**Adjustment of pressure to reach a set volume per atom for Al (fcc)**

This search determined the pressure at which the volume per atom of Al (fcc) equalled 15.9 Å³ within 0.1 Å³, using PET-OMat-S in UPET 0.3.1. Calculations could be carried out only at 0, 1.5, 3, 4.5 and 6 GPa.

The run at 0 GPa came first and gave 16.4 Å³. The value so far was too high. Since pressure lowers the volume per atom, the next run used 3 GPa, which gave 15.9 Å³. At 3 GPa the value of 15.9 Å³ met the target, and the search ended after two runs.